## A wanted Young's modulus and where to find it among crystals of space group P4/mmm

The question is which of 11 crystals of space group P4/mmm has a Young's modulus of 261.26 GPa within 7.00 GPa. To answer it, we calculate the Young's modulus with PBEsol in the unnamed code, taking the candidates one by one. From earlier calculations we already know the volume per atom of each candidate, as listed in the following table.

| candidate | volume per atom (Å³) |
|---|---|
| Mg2ZnCdO4 | 10.611 |
| TaCrC2 | 9.990 |
| TiTaAl5Mo | 15.582 |
| Ni5SiAs | 11.478 |
| SrAl2Ag | 21.296 |
| Hf2SnPbO6 | 13.911 |
| ZrVSiC | 13.662 |
| Ba2TaSbO6 | 14.888 |
| Sr6SiGeO2 | 24.879 |
| Ca2VMnO6 | 10.454 |
| Al2CuRh3 | 12.925 |

For crystals of space group P4/mmm, earlier results suggest that the volume per atom and the Young's modulus tend to move in opposite directions: a larger volume per atom mostly comes with a lower Young's modulus. This helps us choose among the candidates.

The first candidate is SrAl2Ag, and the calculation gives a Young's modulus of 71.21 GPa. Since the value is too low, the search turns to a smaller volume per atom, choosing Al2CuRh3 (12.925 Å³). It gives 261.85 GPa. The result lies close enough to the target of 261.26 GPa, and this crystal is therefore the one sought.